Biaxial strain in the (0001) plane required for a target in-plane stress in GaP (R-3m)

For GaP (R-3m), the biaxial strain in the (0001) plane giving an in-plane stress of 2.85 GPa, within 0.30 GPa, is located through r2SCAN calculations in GPAW. Permitted settings for the runs are -1.5, -0.75, +0.75 and +1.5 %. Intermediate values are not available.

At −0.75 %, the result is −1.52 GPa. The value is too low. Since more stretching needs more tensile stress, the next run uses +0.75 %, which gives 1.41 GPa. A straight-line estimate gives about +1.49 %. The nearest setting, +1.5 %, yields 2.74 GPa. This meets the target: +1.5 % gives 2.74 GPa, after three runs.